**Finding the share of Se replaced by S at which CdCu2SnSe4 (I-42m) reaches the wanted lattice parameter a**

To see where the lattice parameter a of CdCu2SnSe4 (I-42m) comes to 5.532 Å within 0.010 Å, I varied the share of Se replaced by S and calculated each case with PBEsol in the unnamed plane-wave code. Of all the settings, only 0, 25, 50, 75 and 100 % are open to me for runs.

Starting at 25 %, I got a value of 5.732 Å. Since the value was too high and one run says nothing about the direction, I checked 75 % too and found 5.594 Å. The last two runs, joined by a straight line, point to about 97 %. I went with 100 %, the closest I could do, which gave 5.530 Å. Close enough to the target, so I stopped here.